At which pressure does the lattice parameter c of CuAgCl2 (R3m) come to 20.9755 Å, within 0.0400 Å? This is answered with calculations using PBE in VASP. The choice is limited to 0, 1.5, 3 and 6 GPa, because runs were possible only at these settings.

A first run at 0 GPa results in 20.7204 Å. With the first run at the limit of the range and its value too low, only the settings on the far side were left to try. 3 GPa came next and gave 20.9637 Å. This is within the tolerance, so the search ended after two runs.